We searched 12 films with (100) faces for one with a work function of 4.80 eV, within 0.05 eV, calculating the work function of each candidate in turn with PBEsol in GPAW 26.7.0.

Before the search began, we collected the mean nearest-neighbour distance of each candidate from earlier calculations, as shown in the table.

| candidate | crystal structure | film | mean nearest-neighbour distance (Å) |
|---|---|---|---|
| BaMg2Pb2(100) | P4/nmm | 9.9 Å | 3.047 |
| TaTe4(100) | P4/mcc | 13.0 Å | 2.870 |
| Ni2SiGe(100) | Pmn2_1 | 10.1 Å | 2.280 |
| In5Bi3Sb2(100) | – | 12 Å, Sb at the surface | 3.017 |
| PtSi(100) | Pnma | 5.6 Å | 2.377 |
| Bi2SeO2(100) | I4/mmm | 5.8 Å | 2.387 |
| PtIrSiGe(100) | Pmn2_1 | 10.8 Å | 2.397 |
| HfNiGe2(100) | Pmn2_1 | 5.8 Å | 2.508 |
| TiCu(100) | P4/nmm | 4.6 Å | 2.545 |
| AlW2MoSi5(100) | – | 12 Å, Al at the surface | 2.544 |
| PtBi2(100) | I4/mmm | 8.5 Å | 2.843 |
| CaNi2Ge2(100) | I4/mmm | 6.1 Å | 2.424 |

For films with (100) faces, earlier results had shown that the mean nearest-neighbour distance and the work function mostly moved in opposite directions, with a larger mean nearest-neighbour distance giving a smaller work function. We relied on this when choosing.

We started with PtBi2(100), which gave 4.46 eV. That was too low, so a crystal with a smaller mean nearest-neighbour distance came next: TiCu(100), whose mean nearest-neighbour distance was 2.545 Å. It gave 3.75 eV. With TiCu(100), the result moved away from the target although the rule of thumb suggested otherwise, so the mean nearest-neighbour distance was not the only factor at work. The search continued. With the result too low, we chose Ni2SiGe(100), whose mean nearest-neighbour distance of 2.280 Å was smaller. Its calculation gave 4.80 eV. This was the crystal we had been looking for, and the search ended there.